Which of the 12 crystals of space group R3m has an elastic constant C13 of 56 GPa, to within 4 GPa? The elastic constant C13 is calculated for one candidate at a time with PET-MAD-S 1.6 in UPET 0.3.1.

For reference, the table below lists the volume per atom of every candidate, taken from earlier calculations.

```json
[
  {"candidate": "HfMoSiC", "volume per atom (Å³)": 14.09},
  {"candidate": "Zn4Te3Se", "volume per atom (Å³)": 27.06},
  {"candidate": "ZrHfN2", "volume per atom (Å³)": 15.02},
  {"candidate": "TiNbAlC", "volume per atom (Å³)": 14.23},
  {"candidate": "In5Sb3AsP", "volume per atom (Å³)": 31.67},
  {"candidate": "BeCd4Te5", "volume per atom (Å³)": 32.62},
  {"candidate": "BaHfGeCl", "volume per atom (Å³)": 26.69},
  {"candidate": "MgRuP2", "volume per atom (Å³)": 20.40},
  {"candidate": "Al3Ga2SbAs4", "volume per atom (Å³)": 24.02},
  {"candidate": "Zn5Cd2Te7", "volume per atom (Å³)": 30.34},
  {"candidate": "Al7InP8", "volume per atom (Å³)": 21.13},
  {"candidate": "AlGa4As5", "volume per atom (Å³)": 22.84}
]
```

Among crystals of space group R3m, a larger volume per atom has mostly gone with a lower elastic constant C13 in earlier results. The search uses this to decide which candidate to try. For the first candidate, Zn4Te3Se, the result is 28 GPa. Since the value is too low, AlGa4As5 is tried next because of its smaller volume per atom of 22.84 Å³. Its result is 30 GPa. The last result is short of the target, so the search moves to MgRuP2, which has a smaller volume per atom (20.40 Å³). It returns 54 GPa. This is the crystal the search was looking for, so it ends here.